Sought is the share of As replaced by Sb at which AlAs (zinc blende) has a shear modulus of 36.4 GPa, within 0.6 GPa. Calculations with r2SCAN+D3(BJ) in VASP are used. Calculations can be carried out only at 0, 25, 50, 75 and 100 %.

The first run, at 100 %, gives 32.6 GPa. The opening run at the outermost setting gave too low a value. The search was accordingly continued on the only side left, with 50 %, for which 38.0 GPa was obtained. A linear estimate from the last two runs puts the target near 65 %. At 75 %, the closest setting available, 35.1 GPa is obtained. The search ends without a match. The results for 50 % and 75 %, which are adjacent settings, bracket 36.4 GPa, yet both fall outside the tolerance. 75 % comes closest, at 35.1 GPa. Linear interpolation places the target at roughly 64 %.

A complete list of the runs, in chronological order, is given below.

| share replaced (%) | shear modulus (GPa) |
|---|---|
| 100 | 32.6 |
| 50 | 38.0 |
| 75 | 35.1 |